Target: a lattice parameter c of 9.602 Å for HfWO5 (I4mm), within 0.020 Å. The pressure is varied in PBE runs with Quantum ESPRESSO. Calculations can be done at 0, 1.5, 3, 4.5 and 6 GPa and at no other settings.

At 6 GPa, the first run gives 9.320 Å. Because pressure usually shortens the lattice parameters, a value that is too low points to 3 GPa as the next setting. It gives 9.517 Å. Drawing a straight line through the last two results puts the target near 1.7 GPa. The closest available setting is 1.5 GPa, which gives 9.602 Å. This meets the target of 9.602 Å within tolerance, and no further runs are needed.